The aim was to find which of 13 crystals that contain aluminium has an electronic permittivity of 4.4 to within 0.2. Candidates were calculated one after another with the unnamed plane-wave code at the PBEsol level.

Earlier calculations provide the band gap for every candidate. These values are given below.

| candidate | band gap (eV) |
|---|---|
| Al4GaAsP4 (R3m) | 1.3 |
| AlGaInP3 (Imm2) | 1.4 |
| AlAgO2 (P3m1) | 1.3 |
| AlTlF4 (P4/mmm) | 4.1 |
| Al2Ag2SeS3 (C2) | 1.6 |
| AlGa2AsP2 (C222_1) | 1.4 |
| AlCu2BSe4 (I-4) | 1.4 |
| Ca2TaAlO6 (Fm-3m) | 3.6 |
| Al4As3P (Pm) | 1.6 |
| ScAl2N3 (P3m1) | 2.9 |
| Li2Al2TeSe3 (C2) | 2.5 |
| Sc2AlIn2N5 (Cm) | 1.8 |
| YAlO3 (P6_3/mmc) | 3.6 |

Candidates were selected with the help of earlier results for crystals that contain aluminium, which show that a larger band gap mostly coincides with a lower electronic permittivity. The search was started with AlAgO2, giving 5.7. A crystal with a larger band gap was required, since the result was too high. For Sc2AlIn2N5, with 1.8 eV, the calculation yielded 8.6. Contrary to expectation, the value obtained for Sc2AlIn2N5 lies further from the target, showing that the band gap alone does not govern the outcome. The search was continued. As the value was too high, Ca2TaAlO6 was taken next because of its larger band gap of 3.6 eV. A value of 4.4 was obtained. This crystal matches the target of 4.4 within the tolerance and was accordingly taken as the result of the search.